# Searching single layers for a wanted ionisation energy

Which of 12 single layers has an ionisation energy of 8.69 eV, within 0.10 eV? To answer this, we run HSE06@PBE calculations in GPAW, one candidate at a time. For the geometry, we rely on a prior relaxation with LDA. From earlier calculations, I already know the band gap of every candidate:

| candidate | band gap (eV) |
|---|---|
| Mg4IBr7 | 5.57 |
| PbS | 2.10 |
| ZnCd3Cl8 | 5.64 |
| WS2 | 2.56 |
| SnSe | 0.97 |
| HfSeS | 1.42 |
| ZrHfN2Cl2 | 3.38 |
| ZnO | 2.72 |
| ZrSeS | 1.40 |
| HfS2 | 2.04 |
| ZnCd3I8 | 3.19 |
| PbO | 3.36 |

Earlier results show a trend for single layers. When their band gap is larger, their ionisation energy is mostly higher as well, so I let this guide the choice.

We start with WS2, whose ionisation energy comes out at 5.88 eV. This is below the target, so we pick a crystal with a larger band gap next: ZnCd3Cl8, with a band gap of 5.64 eV. It gives 8.71 eV. This matches 8.69 eV within the tolerance, so the search ends here after two runs.